Finding a crystal with a chosen mean nearest-neighbour distance among crystals of space group Pmm2

Calculations with LDA in CP2K 2026.2 are used to find, among 10 crystals of space group Pmm2, one whose mean nearest-neighbour distance is 2.738 Å within 0.030 Å. Candidates are taken one at a time. For every candidate, the mean atomic mass is known in advance:

| candidate | mean atomic mass (u) |
|---|---|
| Zn4TeSe3 | 78.25 |
| AlBAsN | 31.68 |
| Al2In2SbAsP2 | 67.78 |
| TiMoSnC | 68.63 |
| Cd2Sn2TeSe2S | 97.48 |
| AlGa3Bi3As | 117.25 |
| ZrSnPb2O6 | 72.03 |
| Cr2BiIBr2 | 99.95 |
| Mo3SnTe8 | 118.95 |
| NiCu2Ag3Sn2 | 93.35 |

Earlier results for crystals of space group Pmm2 show that those with a higher mean atomic mass mostly have a larger mean nearest-neighbour distance. This trend, which holds for crystals of space group Pmm2, guides the choice of candidates. The first candidate is Al2In2SbAsP2, with a mean nearest-neighbour distance of 2.467 Å. Too low, so the search moves to a higher mean atomic mass. NiCu2Ag3Sn2, at 93.35 u, yields 2.680 Å. A linear estimate from the last two results places the target at a mean atomic mass of about 100.31 u. The nearest remaining candidate is Cr2BiIBr2, at 99.95 u, which yields 2.566 Å. This goes against the rule of thumb: Cr2BiIBr2 lies further from the target, showing that mean atomic mass is not the whole story. The search goes on. Since the result falls short of the target, AlGa3Bi3As is chosen next for its higher mean atomic mass of 117.25 u. Its value is 2.620 Å. That falls short, so the next candidate is Mo3SnTe8, with a higher mean atomic mass of 118.95 u. The calculation gives 2.755 Å. This is the crystal sought, as its value is close enough to 2.738 Å.